Search over biaxial strain in the (001) plane for a chosen effective hole mass of Cd2As3I (C2/c)

At what biaxial strain in the (001) plane does the effective hole mass of Cd2As3I (C2/c) come to 0.425 mₑ within 0.005 mₑ? I determined this with PBEsol calculations in the unnamed code. The available runs cover 0, +1.5, +3 and +4.5 % and nothing in between.

The run at 0 % comes out at 0.502 mₑ. My first run used a setting at one end of the available range, and the value came out too high. That left only the settings on one side. I ran +1.5 % next, and it gave 0.475 mₑ. A straight line through the last two runs reaches the target at about +4.3 %. The nearest setting available is +4.5 %, which gives 0.406 mₑ. The linear estimate from the last two points is +3.7 %. I take +3 % as the nearest available setting. It gives 0.425 mₑ. That is within the tolerance, so I ended the search here after four runs.